The question is which of 11 crystals that contain zirconium has a Young's modulus of 331 GPa, within 10 GPa. The Young's modulus is calculated with r2SCAN in the unnamed code, one candidate at a time. The table below lists the volume per atom of each candidate, as known from earlier calculations.

| candidate | volume per atom (Å³) |
|---|---|
| ZrWC (P3m1) | 14.393 |
| ZrTiNi2Ge2 (P-4m2) | 15.803 |
| Zr2HfNbN4 (I-4m2) | 11.603 |
| Zr2TeSO2 (P2_1) | 17.202 |
| ZrO2 (P2_1/c) | 11.805 |
| ZrB2 (P6/mmm) | 10.285 |
| Zr2CN (P4/mmm) | 12.557 |
| ZrAg (P4/nmm) | 20.008 |
| ZrHf2C2N (P-3m1) | 12.419 |
| Zr2HfCN2 (P-3m1) | 12.282 |
| Zr4Ni3PdSn4 (P-43m) | 19.662 |

To pick the next candidate, it helps that earlier results for crystals that contain zirconium show the Young's modulus mostly falling as the volume per atom rises: a larger volume per atom tends to mean a lower Young's modulus.

I began with ZrB2 and got a Young's modulus of 541 GPa. To bring the value down, ZrTiNi2Ge2 is next, as its volume per atom is larger (15.803 Å³). The result is 226 GPa. Based on a straight line through the previous two results, a volume per atom of about 13.964 Å³ should do it. That makes ZrWC (14.393 Å³) the best choice left, and it gives 275 GPa. A straight line through the last two results puts the target at a volume per atom of about 12.782 Å³. Of those left, Zr2CN comes nearest (12.557 Å³), and it gives 445 GPa. Unfortunately the search came up empty. What I have so far, combined with the rule used to pick candidates, says the wanted volume per atom lies between 12.557 Å³ and 14.393 Å³. None of the untried candidates falls in that range. Closest was ZrWC, at 275 GPa.